Using VASP 6.6.1 with LDA, we go through 10 crystals of 5 elements, one at a time, to find an effective hole mass of 1.73 mₑ within 0.09 mₑ.

The table below lists the minimum direct gap for every candidate, taken from earlier calculations.

\begin{tabular}{lrr}
\hline
candidate & structure & minimum direct gap (eV) \\
\hline
HfSiGeSnO8 & P-1 & 2.32 \\
NbAlSiGeO8 & I-4m2 & 3.85 \\
AlAgH2CO5 & Imma & 2.59 \\
LaNbSiGeO8 & I-4m2 & 2.72 \\
Ba3NbGa3Si2O14 & P321 & 3.73 \\
NaLiTaVO6 & R3 & 2.23 \\
ZrTiSn2S2O4 & I4mm & 1.16 \\
AlInCu2SeS3 & P1 & 0.70 \\
ZrHfSiGeO8 & P-1 & 1.44 \\
HfSiGeSnO8 & I-4m2 & 2.46 \\
\hline
\end{tabular}

Among crystals of 5 elements, a larger minimum direct gap has mostly gone with a larger effective hole mass in earlier results, which helps us decide what to try.

First up is AlInCu2SeS3. Its effective hole mass is 0.38 mₑ. Too low. We move to NaLiTaVO6, whose minimum direct gap is larger at 2.23 eV, and get 2.62 mₑ. A linear estimate from the last two results points to a minimum direct gap near 1.62 eV. Among those left, ZrHfSiGeO8 is closest with 1.44 eV, and its result is 1.68 mₑ. This crystal is the one we were looking for, and the search stops here.